Which pressure brings the density of BaSrTi2O6 (Pm) to 5.733 g/cm³, give or take 0.010 g/cm³? The calculations below, done with PBEsol in VASP, settle it. The available runs are at 0, 1.5, 3 and 6 GPa, and computing at any other setting was not possible.

Starting at 0 GPa, the result is 5.616 g/cm³.

Here the physics helps: pressure raises the density. With the current value too low, the search moves to 3 GPa, giving 5.729 g/cm³.

Close enough: the result is within tolerance, and two runs were needed in total.